**Searching crystals that contain indium for a given maximum zone-centre phonon frequency without LO shift**

A maximum zone-centre phonon frequency without LO shift of 172 cm⁻¹, to within 20 cm⁻¹, is wanted from among 13 crystals that contain indium. The maximum zone-centre phonon frequency without LO shift is worked out in SevenNet with SevenNet-0, one crystal at a time.

The table lists the mean nearest-neighbour distance for each candidate, taken from earlier calculations.

```
candidate	structure	mean nearest-neighbour distance (Å)
In4SiO8	C2/m	1.99
AlInO3	R3m	1.96
GaInCu2O4	Imm2	1.92
AlIn3O6	R3	2.02
GaIn2As2N	Imm2	2.28
In3Co	P6_3/mmc	2.66
ScInCu2O4	C2/m	1.93
YAlIn2N4	Cmmm	2.24
BaSrIn2O5	Cc	2.22
Ga4InSb4P	Cm	2.59
In6AsP5	P-4m2	2.59
AlGaIn2O6	R3	1.98
In2Ni	I4/mmm	2.76
```

In earlier results for crystals that contain indium, the maximum zone-centre phonon frequency without LO shift was mostly lower where the mean nearest-neighbour distance was larger. This rule, limited to crystals that contain indium, informs the selection.

First candidate: In4SiO8. It gives 882 cm⁻¹. Above the target, so the search moves to a larger mean nearest-neighbour distance. In2Ni, with 2.76 Å, gives 120 cm⁻¹. A straight line through the last two results puts the target at a mean nearest-neighbour distance of about 2.71 Å. Of those left, In3Co comes nearest (2.66 Å) and gives 194 cm⁻¹. The search ended without a match. The results so far and the rule guiding the search put the mean nearest-neighbour distance of the wanted crystal between 2.66 Å and 2.76 Å. No untried candidate falls in that range. The closest result was that of In3Co, at 194 cm⁻¹.